The aim is to find the strain along [001] under uniaxial stress giving Cu5AgSn2 (Pmm2) a volume per atom of 15.364 Å³, accurate to 0.007 Å³. Each run is a PET-OMat-S calculation in UPET. Any answer must be taken from the settings that can actually be run, which are 0, +0.75, +1.5 and +2.25 %.

Starting at 0 %, the result is 15.350 Å³. The current value is too low. It is known that stretching a crystal usually gives it more volume, so +0.75 % is the sensible next step. The run at +0.75 % gives 15.383 Å³. No setting meets the tolerance. The target of 15.364 Å³ lies between the results for 0 % and +0.75 %, which are neighbours among the available settings, but neither is close enough. The nearer of the two is 0 %, at 15.350 Å³. A straight line between the two results reaches the target at about +0.32 %.